We want the pressure at which TaNbC2 (P-6) has a mean nearest-neighbour distance of 2.1662 Å. A deviation of up to 0.0008 Å is acceptable. The calculations use PBE in GPAW. The allowed settings are 0, 2, 4 and 8 GPa, and no others.

At 2 GPa, the calculation gives 2.1625 Å.

We have a value that is too low. It is known that pressure usually brings the atoms closer together. That points the search toward 0 GPa. With 0 GPa we obtain 2.1666 Å.

The tolerance is met. The search took two runs.